# Search among crystals of space group C2/m for a wanted effective electron mass

Among 13 crystals of space group C2/m, one with an effective electron mass of 0.135 mₑ to within 0.030 mₑ was sought. Candidates were calculated one at a time with rev-vdW-DF2 in Quantum ESPRESSO.

Listed below is the minimum direct gap for each candidate, as known from earlier calculations.

| candidate | minimum direct gap (eV) |
|---|---|
| CdSnCl4 | 3.15 |
| AlTlBr4 | 2.89 |
| In2TeSe | 0.59 |
| Pb2OF2 | 2.86 |
| PtSnS4 | 1.23 |
| Hg3Bi2S2Cl8 | 2.89 |
| Zn3Bi2S2Cl8 | 2.74 |
| PtSn2S6 | 1.41 |
| GeSnBi4Te8 | 0.40 |
| SnH4N2F2 | 3.07 |
| Mg3Bi2S2Cl8 | 1.93 |
| Hf2SnS6 | 1.23 |
| SnPbBr4 | 2.11 |

Earlier results for crystals of space group C2/m show that those with a larger minimum direct gap mostly have a larger effective electron mass. This trend guided the choice of candidates. The search opens with Hf2SnS6, whose effective electron mass comes out at 0.593 mₑ. The value lies above the target. The search therefore moves to GeSnBi4Te8, whose minimum direct gap of 0.40 eV is smaller, and obtains 0.117 mₑ. Hence this crystal is the one being looked for, and no further candidates need to be examined.